## Finding a crystal with a target shear modulus among crystals of four elements

Which of 15 crystals of four elements has a shear modulus of 47 GPa, within 3 GPa? We calculate the shear modulus one candidate at a time with SevenNet-0+D3(BJ) in SevenNet 0.13.0.

Known values of the mean nearest-neighbour distance, from earlier calculations, are as follows:

```
candidate,structure,mean nearest-neighbour distance (Å)
AlGa4InAs6,Cm,2.468
LuTlAsCl,R3m,2.833
HfSnSe2S2,P2/m,2.592
ZnBe2Cd3S6,P1,2.230
AlIn2AsN2,Cm,2.093
Zr2HfSiO8,Immm,1.923
Cs2GePbCl6,Fm-3m,2.904
Al2GaInS6,R3,2.386
HfSiN2O,Cc,1.725
KNa4AgSb2,R-3m,3.001
ZnBeCdTe3,P3m1,2.562
AlGaCu2O4,P-3m1,1.888
NaScTi2O6,Fm-3m,2.067
GaInTeSe,R3m,2.627
HfSnPb2O6,C2/m,2.180
```

In earlier results for crystals of four elements, the mean nearest-neighbour distance and the shear modulus mostly moved in opposite directions, with a larger mean nearest-neighbour distance matching a lower shear modulus. This informs which candidate comes next.

The first result, for AlIn2AsN2, is 23 GPa. The value is short of the target, so we pick HfSiN2O, whose mean nearest-neighbour distance is smaller at 1.725 Å. The calculation gives 46 GPa. This crystal falls within the tolerance and is therefore the match. The search took two runs.